Screening crystals that contain antimony for a crystal with a given shear modulus

Using PET-MAD-S 1.6 in UPET, we calculate the shear modulus of 13 crystals that contain antimony one by one until a value of 21.99 GPa, within 1.00 GPa, turns up.

For each candidate, the volume per atom from earlier calculations is listed here.

```
candidate       structure  volume per atom (Å³)
Li2Zn2SbP           P-4m2                18.210
Be2SiSnSb2As2          P1                23.248
Zn2Pb2SbAsP2           P1                26.561
Al4Sb2AsP            P3m1                25.481
In5Sb2As3            Imm2                30.872
AlInB2Sb4           P-4m2                24.512
Ga2In4Sb3P3            C2                27.886
Al2InSb3             P3m1                31.249
Ca2SbCl              P3m1                34.130
Al2GaSbAs2           P3m1                25.004
Rb2KAu3Sb2           R-3m                32.693
Cd2Si2Sb3P             C2                27.718
Al3Ga3BiSb3As2         Cm                27.307
```

Earlier results for crystals that contain antimony point to a trend. A larger volume per atom mostly comes with a lower shear modulus, so we pick candidates accordingly.

First up is Ca2SbCl, which gives 6.57 GPa. Because the result is too low, Ga2In4Sb3P3 is calculated next. Its volume per atom of 27.886 Å³ is smaller, and it yields 29.17 GPa. Drawing a straight line through the two latest results gives a volume per atom of about 29.870 Å³. We take In5Sb2As3, at 30.872 Å³ the closest of those left, and get 22.69 GPa. This crystal meets the target, and the search ends after three runs.